We ask at which strain along [110] under uniaxial stress the density of AlN (rock salt) reaches 4.20 g/cm³, within 0.01 g/cm³, and answer this with PBEsol calculations in VASP. Runs are available at -3, -2, -1 and 0 % and at no other settings.

A first run at 0 % returns 4.11 g/cm³. The value so far is too low. Since stretching a crystal usually lowers its density, the next run moved to -1 %, which gave 4.14 g/cm³.

A straight line through the last two runs reaches the target at about -3.0 %. The nearest available setting is -3 %, which gives 4.20 g/cm³. The result falls within the tolerance, so this setting is the one we keep.